Search among films with (11-20) faces for a specified ionisation energy

A crystal with an ionisation energy of 5.14 eV, within a tolerance of 0.05 eV, is sought among 12 films with (11-20) faces. Calculations are performed one crystal at a time, with r2SCAN in the unnamed code. Prior to these calculations, the structures had been relaxed using PBE. Earlier calculations provide the band gap for every candidate, as shown below.

| candidate | crystal structure | film | band gap (eV) |
|---|---|---|---|
| GaIn4P5(11-20) | R3m | 8.3 Å | 1.64 |
| MgTiO3(11-20) | R-3 | 7.6 Å | 3.15 |
| CdHgS2(11-20) | P3m1 | 8.4 Å | 1.64 |
| In5As4N(11-20) | R3m | 4.2 Å | 1.70 |
| GeSn(11-20) | R-3m | 4.4 Å, H-capped | 1.62 |
| CdPbSeS(11-20) | R3m | 8.5 Å | 2.04 |
| Cs4PBr(11-20) | R-3m | 6.2 Å | 0.32 |
| HgSnCO(11-20) | R3m | 14.5 Å | 0.35 |
| In2CO(11-20) | R3m | 3.7 Å | 0.63 |
| NaNdS2(11-20) | R-3m | 4.1 Å | 1.65 |
| ZnCdSe2(11-20) | R3m | 8.4 Å | 1.97 |
| SiSnC2(11-20) | P6_3mc | 8.4 Å | 0.54 |

The choice of candidates is guided by earlier results for films with (11-20) faces, in which a larger band gap mostly goes with a higher ionisation energy.

Starting with In5As4N(11-20), a value of 5.50 eV was obtained.

Since the value was above the target, GeSn(11-20) was tried next, with a smaller band gap of 1.62 eV. The result was 5.14 eV.

This is within the tolerance of the target, so this crystal is the one sought, and the search was ended after two runs.